The task: find, among 13 crystals that contain sulfur, a crystal whose longitudinal speed of sound comes within 0.050 km/s of 3.319 km/s. UPET computes one candidate after the other with PET-OMat-S. We already know the mean atomic mass for all candidates. Here are the values.

```
candidate            mean atomic mass (u)
Hg3TeS2 (P3m1)                     132.25
Li2SeS (P6_3mc)                     31.23
CdAgAsS3 (Cc)                       65.23
Sn4TeSe2S5 (Cm)                     76.72
Cd4Hg2Se5S (P3m1)                  106.48
LiAlS2 (P3m1)                       24.51
Cd4TeSeS2 (Cm)                      90.04
Ba4Se3S (Pm-3m)                    102.29
Pt4GeS5 (R-3m)                     101.33
Cd4SnSe3S2 (R-3m)                   86.94
CdCu2SiS4 (Ama2)                    49.48
Ga2AgAsSeS (C222_1)                 72.21
GaCuSeS (P3m1)                      61.08
```

For crystals that contain sulfur, earlier results link the two properties in opposite directions: where the mean atomic mass is higher, the longitudinal speed of sound is mostly lower. That pattern steers the search. We begin with CdCu2SiS4, which gives 4.223 km/s. Too high. We turn to Cd4TeSeS2, whose mean atomic mass is higher at 90.04 u, and obtain 3.579 km/s. The last two results, joined by a straight line, suggest a mean atomic mass of about 106.42 u. Among those left, Cd4Hg2Se5S (106.48 u) fits best. Its result is 3.294 km/s. With that, the search finds its crystal and ends.